## Worked exercise: searching crystals that contain hafnium for a given density

The task is to find, among 11 crystals that contain hafnium, a crystal with a density of 7.29 g/cm³, within 0.20 g/cm³. The density is computed for one candidate after another, using SevenNet-l3i5 in SevenNet.

Each candidate's mean atomic mass is given below. These values are known before the search begins.

| candidate | structure | mean atomic mass (u) |
|---|---|---|
| Hf2Ta3C5 | R-3m | 96 |
| Hf4AlGeC2 | P-6m2 | 105 |
| ScZrHf2Si2Ge2 | Pm | 87 |
| HfSiGe2O8 | P2 | 40 |
| BaSrHfTiO6 | P4_2/mmc | 55 |
| HfVCN | R3m | 64 |
| HfNbO4 | I4_1md | 56 |
| CaHfO3 | cubic perovskite | 53 |
| Hf4SiGeSn2O16 | P-4m2 | 55 |
| ZrHfGe2O8 | Pm | 45 |
| ZrHf2C3 | P-3m1 | 81 |

For crystals that contain hafnium, earlier results link the mean atomic mass to the density. A higher mean atomic mass mostly comes with a higher density. The search follows this trend. Step 1: calculate BaSrHfTiO6. The result is 6.67 g/cm³. Too low. Next comes HfVCN, with a higher mean atomic mass of 64 u. It yields 10.13 g/cm³. From the last two points, a straight line predicts a mean atomic mass of roughly 57 u. The nearest remaining crystal is HfNbO4, with 56 u. It yields 7.38 g/cm³. That is close enough to 7.29 g/cm³. This crystal is our answer.